The goal is the pressure at which Al7CoCu4 (Cmm2) has a lattice parameter c of 8.1707 Å, to within 0.0200 Å. Runs use PBEsol in Quantum ESPRESSO. Runs are restricted to 0, 4, 8 and 16 GPa, and no other settings can be requested.

We start at 0 GPa and obtain 8.4967 Å.

The value so far is too high. Since pressure usually shortens the lattice parameters, the next setting is 8 GPa, which gives 8.3081 Å.

The last two runs, joined by a straight line, point to about 13.8 GPa. The closest setting we can use is 16 GPa, giving 8.1580 Å.

The result lies within the tolerance, and the search ends after three runs.